Using PBE+D3(BJ) in GPAW, we calculated the band gap of one candidate at a time, looking among 12 crystals of space group P2 for a value of 1.7 eV within 0.1 eV.

The table below lists the mean nearest-neighbour distance of each candidate, taken from earlier calculations.

```
candidate   mean nearest-neighbour distance (Å)
ZrTiI8                                   2.7179
TaAsCl8                                  2.3165
HfTiF8                                   1.8874
ZrBr2Cl2                                 2.4711
ZrHfI8                                   2.7736
HfTiBr6Cl2                               2.4519
VSbBr8                                   2.4832
NbSbCl8                                  2.3694
HfTiCl8                                  2.3225
Ta2GaBiSe8                               2.5484
ZrTiCl8                                  2.3253
ZrHfBr4Cl4                               2.4681
```

Earlier data on crystals of space group P2 showed a larger mean nearest-neighbour distance mostly paired with a smaller band gap. The next candidate was chosen with this in mind.

The first candidate was ZrTiCl8, whose band gap came out as 2.4 eV.

Since the last result was too high, a candidate with a larger mean nearest-neighbour distance was taken. For HfTiBr6Cl2 (2.4519 Å), 1.8 eV was obtained.

The result was within the tolerance of the target, which identified this crystal as the one sought.